The lattice parameter c of Si2GeN4 (Pm) as a function of pressure

For Si2GeN4 (Pm) I wanted the pressure at which the lattice parameter c reaches 7.706 Å, within 0.008 Å. I searched for it with PET-OMat-S calculations in UPET 0.3.1. The settings are limited to 0, 5, 10 and 15 GPa, so any run has to use one of them.

I started at 0 GPa, which gave 7.818 Å. The current value is too high. Pressure usually shortens the lattice parameters, so I chose 10 GPa as the next setting. It gave 7.705 Å. Since this lies within the tolerance, no further runs were needed. The search took two runs in total. By interpolating between the runs, I place the exact target of 7.706 Å at about 9.91 GPa.